How to tune the mean nearest-neighbour distance of WS2 (R3m) through the share of S replaced by Se

For WS2 (R3m), we want to find the share of S replaced by Se at which the mean nearest-neighbour distance comes to 2.4291 Å, within 0.0030 Å. We answer this with calculations using GFN1-xTB in tblite. It helps to know from the start that runs are possible only at 0, 25, 50 and 75 % and at no setting in between.

The search starts at 0 %, where the result is 2.4175 Å. A value that is too low at an extreme setting narrows the search a good deal: only the settings on one side are left. Following this, we move on to 25 %. The calculation gives 2.4308 Å.

We have reached 2.4291 Å within the tolerance, and the search ends here. An interpolation between the runs places exactly 2.4291 Å at roughly 21.8 %.